Searching crystals that contain germanium for a chosen refractive index at 589 nm with excitons

Here is our question. Which of 8 crystals that contain germanium has a refractive index at 589 nm with excitons of 2.192, within 0.050? We calculate the refractive index at 589 nm with excitons for one candidate at a time, using G0W0+BSE in VASP 6.6.1. Keep in mind how the structures were prepared. They were relaxed earlier with HSE06. Here are the candidates with their mean atomic mass. These values are known in advance.

| candidate | mean atomic mass (u) |
|---|---|
| SiGeO4 (F-43m) | 27.5 |
| GeS2 (P4_12_12) | 45.6 |
| SiGe5N8 (Pm) | 35.9 |
| SiGeO4 (P222_1) | 27.5 |
| SiGeSn2O8 (I-4m2) | 38.8 |
| GeSe2 (P4_12_12) | 76.9 |
| GeC (zinc blende) | 42.3 |
| GeO2 (P4_12_12) | 34.9 |

The mean atomic mass is a good guide here. For crystals that contain germanium, earlier results show that a higher mean atomic mass mostly means a higher refractive index at 589 nm with excitons. We choose candidates with this in mind.

First we calculate GeC. The result is 2.900. The value lies above the target. The next candidate should have a lower mean atomic mass. SiGeO4 (F-43m) has 27.5 u, and it gives 1.430. A straight line through the last two results puts the target at a mean atomic mass of about 35.2 u. Of the remaining candidates, GeO2 comes nearest (34.9 u), and it gives 1.605. The target is higher than this. We move to a crystal with a higher mean atomic mass. That is SiGeSn2O8, at 38.8 u. The result is 1.945. This search ends without finding the wanted crystal. The results so far narrow the mean atomic mass down to a range. The search rule narrows it in the same way. That range runs from 38.8 u to 42.3 u. No untried candidate has a mean atomic mass inside it. The closest we came was SiGeSn2O8, at 1.945.